**A crystal with a target surface energy from a set of films that contain cadmium**

We screen 11 films that contain cadmium for a surface energy of 0.742 J/m², within 0.040 J/m², calculating one candidate after another with MACE-MPA-0 in MACE 0.3.16.

The table lists the mean nearest-neighbour distance of the candidates, taken from earlier calculations.

```
candidate,crystal structure,film,mean nearest-neighbour distance (Å)
MgZnCd2O4(11-20),P3m1,6.8 Å,2.0259
Cd2SiO4(010),Pbam,14.6 Å,1.9425
Cd2AsCl(11-20),P3m1,4.5 Å,2.5795
MnCdTe2(10-10),P-3m1,3.7 Å,2.8634
MgZnCdO3(11-20),P3m1,6.2 Å,1.9971
Cd2HgTe2Se(100),I-4m2,6.9 Å,2.7380
CdPdO2(110),Pmna,3.5 Å,2.0243
ZnCdSeS(11-20),P3m1,6.1 Å,2.4132
Cd3TeSeS(100),Imm2,6.6 Å,2.6250
Cd5TeSe4(100),I-4m2,4.5 Å,2.6306
CdSnTe3(11-20),R3m,6.6 Å,2.8277
```

Earlier results for films that contain cadmium show that those with a larger mean nearest-neighbour distance mostly have a lower surface energy, which guides the choice.

The search begins with Cd2SiO4(010), at 1.119 J/m². Since the value exceeds the target, ZnCdSeS(11-20) follows, with a larger mean nearest-neighbour distance (2.4132 Å) and a result of 0.222 J/m². The value is below the target. A candidate with a smaller mean nearest-neighbour distance, CdPdO2(110) at 2.0243 Å, gives 0.868 J/m². By a straight line through the two latest results, the target lies near a mean nearest-neighbour distance of 2.1002 Å. MgZnCd2O4(11-20), at 2.0259 Å, is nearest and gives 0.727 J/m². The result meets the target of 0.742 J/m² within tolerance, and the search ends with this crystal after four runs.